At what strain along [001] under uniaxial stress does the volume per atom of BaTiO3 (C222_1) come to 13.95 Å³, give or take 0.01 Å³? This search answers the question with PBE calculations run in VASP 6.6.1. Runs are available at 0, +0.5, +1 and +1.5 % and at no other settings.

We begin at 0 % and obtain 13.81 Å³. The value obtained so far is too low. Since stretching a crystal usually gives it more volume, the next run uses +1 %, which gives 13.90 Å³. Drawing a straight line through the last two points puts the target near +1.56 %. We run the closest available setting, +1.5 %, and obtain 13.95 Å³. The result is close enough to the target of 13.95 Å³, and no further runs are needed.